Finding the biaxial strain in the (001) plane that gives Li4CrFe3O8 (P2/m) a target band gap

For Li4CrFe3O8 (P2/m) we ask which biaxial strain in the (001) plane gives a band gap of 0.244 eV within 0.010 eV. The answer comes from a series of r2SCAN calculations carried out in VASP 6.6.1. The available settings are -2.4, -1.6, -0.8 and 0 %, and no others can be used for a run.

We start at -1.6 % and obtain 0.268 eV. That is too high, and from a single run we cannot tell which way to go. A second run at -2.4 % gives 0.214 eV. The settings -2.4 % and -1.6 % are neighbours, and 0.244 eV lies between their results. Since neither is close enough, we report -1.6 % as the nearest, with 0.268 eV. A straight line between the two results would give 0.244 eV at about -1.96 %.